Matching a target electron affinity within sheets that contain selenium

Goal: among 12 sheets that contain selenium, one with an electron affinity of 3.948 eV, within 0.070 eV. Candidates run one by one with PBE in CP2K 2026.2. All structures had been relaxed with PBE+D3(BJ) before these calculations. Each candidate already has a calculated band gap, listed below.

```
candidate,form,band gap (eV)
PtSe2,"parallel, Se over a deeper Se",0.26
ZrSe3,single layer,0.29
W2Se3S,2 layers,1.33
Ta2Se5,2 layers,0.65
WSe2,"turned 180°, Se over a hollow",1.39
HfSe2,5 layers,0.47
ZrHf3Se4S4,single layer,0.65
ZrHf3Se7S,single layer,0.53
MoSe2,2 layers,1.13
PtSnSe4,single layer,0.89
PtSn2Se4S2,single layer,1.07
WMoTeSe3,2 layers,0.90
```

In earlier results for sheets that contain selenium, the electron affinity is mostly smaller when the band gap is larger. This is used to pick candidates. Beginning with PtSn2Se4S2, the result is 4.618 eV. The result is too high, so W2Se3S follows, its band gap larger at 1.33 eV. Result 3.791 eV. That is too low, so the next candidate has a smaller band gap: MoSe2, with 1.13 eV. It gives 3.956 eV. It is within tolerance, so this is the crystal sought.